For RbHgF3 (cubic perovskite), the biaxial strain in the (001) plane is sought at which the mean nearest-neighbour distance equals 2.5042 Å within a tolerance of 0.0006 Å. The calculations use PBE in VASP. At settings other than 0, +1, +2 and +3 %, no runs could be done.

A first run is made at +2 %. It gives 2.5118 Å. It is known that stretching a crystal usually moves its atoms apart. With the current value too high, the search therefore moves to +1 %, where the result is 2.5078 Å.

By a linear estimate based on the last two runs, the target lies at about +0.1 %. The next run is therefore at 0 %, with the result 2.5045 Å. This result is close enough to the target of 2.5042 Å, so the search stops here, after three runs in total.